The task is to find the biaxial strain in the (001) plane at which AlGa2As2P (Imm2) has a volume per atom of 22.61 Å³, within 0.02 Å³. The runs use GFN1-xTB in tblite. The setting must be one of -1, -0.5, 0, +0.5 and +1 %, as no other runs are possible.

A first calculation at +1 % yields 22.96 Å³. Here the value is too high. It is known that stretching a crystal usually gives it more volume, so +0.5 % is chosen next. The run gives 22.85 Å³. A straight line through the last two runs reaches the target at about −0.59 %. The nearest available setting is −0.5 %, which gives 22.62 Å³. Here the result meets the target of 22.61 Å³ within the tolerance, and the search is finished.